Here is a search problem. For Na2AsPH8O10 (Pm), at which pressure does the lattice parameter c come to 5.6785 Å within 0.0080 Å? The runs use r2SCAN in VASP. The available settings are limited to 0, 3, 6 and 9 GPa.

At 0 GPa, the first calculation gives 5.7505 Å. With the result too high, we use a piece of physics: pressure usually shortens the lattice parameters. That puts the next setting at 6 GPa, and the calculation gives 5.6295 Å.

The last two runs define a straight line that meets the target at around 3.6 GPa. At 3 GPa, the closest setting, we get 5.6819 Å. We are within the tolerance now, and the search stops.

The table below lists every run described above, in the order in which it was made.

```
pressure (GPa)	c (Å)
0	5.7505
6	5.6295
3	5.6819
```